**Identifying a crystal with a given density among crystals that contain oxygen**

We search 10 crystals that contain oxygen for one with a density of 4.6 g/cm³ to within 0.2 g/cm³. Candidates are calculated one after another using PBEsol in VASP. For all candidates, the mean atomic mass is known in advance, as given in the following table.

```
candidate     structure  mean atomic mass (u)
TiSiO4             P6_3                  23.3
Zr2HfNbO8          Pmm2                  48.5
LuYAl2O6         P2_1/c                  41.4
Sn2Pb4Sb2O13       Imm2                  72.3
ScAlGa2O6        P4/mmm                  30.7
MgCdO2             P3m1                  42.2
HfWO5                C2                  63.2
GaPN2O               Cm                  28.9
MgCd3Sn2O8           Pm                  51.9
Mg2ZnCd5O8           Pm                  50.3
```

Earlier results for crystals that contain oxygen show a tendency for the density to be higher when the mean atomic mass is higher. This is used to guide the selection.

Starting with Zr2HfNbO8, we obtain a density of 7.4 g/cm³. The result lies above the target. Moving to a lower mean atomic mass, we calculate GaPN2O (mean atomic mass 28.9 u) and find 4.1 g/cm³. The last two results define a straight line that reaches the target at a mean atomic mass of about 31.9 u. The nearest candidate still available is ScAlGa2O6, with 30.7 u, and its result is 4.5 g/cm³. ScAlGa2O6 meets the target with 4.5 g/cm³, after three runs.